Which of 11 crystals that contain oxygen reaches an effective electron mass of 0.193 mₑ, within 0.010 mₑ, is settled by calculation. With PBEsol in VASP, the candidates are treated one at a time.

The following table gives, for each candidate, the minimum direct gap obtained in earlier calculations.

\begin{tabular}{lrr}
\hline
candidate & structure & minimum direct gap (eV) \\
\hline
TaTl3O4 & I-43m & 2.772 \\
Mg2Sb2O7 & C2/m & 2.376 \\
ScBO3 & R-3c & 4.231 \\
TaNbAg2O6 & R-3 & 1.477 \\
GeSnO4 & I4\_1md & 1.044 \\
Ge3CO8 & C2 & 3.406 \\
Sr3Bi2O8 & R-3m & 1.157 \\
ZnSiO3 & R-3c & 2.655 \\
LaCuSeO & P4/nmm & 1.439 \\
YAl2Ga5O12 & R3 & 3.252 \\
Zn4SiGeO8 & P3m1 & 1.878 \\
\hline
\end{tabular}

Within crystals that contain oxygen, earlier results show a larger minimum direct gap mostly paired with a larger effective electron mass, and this is what guides the choice here.

The search starts with LaCuSeO. Its effective electron mass is 0.553 mₑ.

Since the value is too high, the next candidate is GeSnO4, with a smaller minimum direct gap of 1.044 eV. Its result is 0.193 mₑ.

This crystal is therefore the one we were looking for.